Search over strain along [010] under uniaxial stress for a target volume per atom of Al4Bi2O9 (Pbam)

To find the strain along [010] under uniaxial stress giving Al4Bi2O9 (Pbam) a volume per atom of 11.96 Å³ (tolerance 0.01 Å³), a series of PET-OMAD-S calculations was run in UPET 0.3.1. Only the settings -1, 0, +1 and +2 % can be run.

A first calculation at −1 % yields 11.87 Å³.

So far the value is too low. It is known that stretching a crystal usually gives it more volume. The next setting is therefore +1 %, which gives 11.96 Å³.

This meets the target: at +1 % the value is 11.96 Å³, after two runs in total.